Goal: one of 10 crystals that contain strontium with a refractive index of 1.518, within 0.030. Candidates are calculated singly with PBE in VASP 6.6.1. The table gives the minimum direct gap of each candidate, taken from earlier calculations.

| candidate | minimum direct gap (eV) |
|---|---|
| SrTiO3 (Imma) | 1.88 |
| SrH2 (fluorite) | 2.91 |
| Sr2TaGaO6 (I4/m) | 4.07 |
| Sr2HfSnO6 (P4/mbm) | 2.70 |
| SrSnO3 (cubic perovskite) | 1.77 |
| SrF2 (fluorite) | 6.85 |
| SrBe3O4 (P-62c) | 4.11 |
| Sr3CdF8 (Pm-3m) | 4.84 |
| SrLi3ScTe4 (P-43m) | 2.02 |
| Sr2H3I (P-3m1) | 2.69 |

In earlier results for crystals that contain strontium, the refractive index mostly went down when the minimum direct gap went up. This guides the search. I start with SrSnO3, which gives 2.103. The result is above the target. Next is Sr3CdF8, with a larger minimum direct gap of 4.84 eV, which gives 1.534. This is the crystal I was looking for, so the search ends here.